A mean nearest-neighbour distance of 2.1274 Å, within 0.0400 Å, is looked for among 11 crystals of space group I4/mmm. Candidates are calculated singly with PBE in Quantum ESPRESSO 7.5.

The candidates are listed with their known mean atomic mass.

\begin{tabular}{lr}
\hline
candidate & mean atomic mass (u) \\
\hline
CaRu2P2 & 61 \\
Bi4Sb & 192 \\
Zr3HfC4 & 63 \\
WAs2 & 111 \\
CaCu2Si2 & 45 \\
Au5Pd3 & 163 \\
Cd2PbO4 & 71 \\
Zr7HfN8 & 58 \\
Fe3Ni2 & 57 \\
Hf2Hg & 186 \\
Sc3AlN4 & 27 \\
\hline
\end{tabular}

For crystals of space group I4/mmm, earlier results indicate that the mean nearest-neighbour distance is mostly larger when the mean atomic mass is higher. This trend was applied when selecting candidates. A first calculation for Zr3HfC4 yields 2.3424 Å. Since the value is too high, a lower mean atomic mass is looked for. Sc3AlN4 (27 u) is chosen and gives 2.1626 Å. This crystal matches the target of 2.1274 Å within the tolerance and is taken as the result of the search.